The question is which of 8 crystals of space group I4mm that contain nickel reaches an elastic constant C12 of 154.82 GPa, within 3.00 GPa. Candidates are calculated one after another using EAM in LAMMPS.

From earlier calculations, mean nearest-neighbour distance for each candidate is as follows.

| candidate | mean nearest-neighbour distance (Å) |
|---|---|
| Fe2Co2Ni3 | 2.5014 |
| CoNi2Pd2 | 2.5743 |
| Fe2CoNi2 | 2.5006 |
| CoNiCu | 2.4926 |
| FeNi3Pt | 2.4726 |
| CoNiPd | 2.5322 |
| Fe2Co2Ni | 2.4489 |
| CoNiPt | 2.4985 |

Among crystals of space group I4mm that contain nickel, a larger mean nearest-neighbour distance has mostly gone with a lower elastic constant C12 in earlier results, so that guides which candidate to try.

1. The search begins with Fe2Co2Ni3, whose elastic constant C12 is 57.37 GPa.
2. Since the value is too low, Fe2Co2Ni is tried next for its smaller mean nearest-neighbour distance of 2.4489 Å. It gives 153.95 GPa.

The search ends here, with this crystal as the answer.